# Finding the biaxial strain in the (001) plane that gives RuS2 (Pa-3) a set mean nearest-neighbour distance

We want to find the biaxial strain in the (001) plane at which the mean nearest-neighbour distance of RuS2 (Pa-3) reaches 2.2522 Å, within 0.0020 Å. We answer this with calculations using r2SCAN in VASP. Only the following settings are possible for the runs: -1.5, -0.75, 0, +0.75 and +1.5 %.

The first result, at 0 %, is 2.2405 Å.

The result was too low, so the setting had to change. From physics, stretching a crystal usually moves its atoms apart. This points to +1.5 %, which gave 2.2529 Å. That is close enough to the target of 2.2522 Å. The search stops here.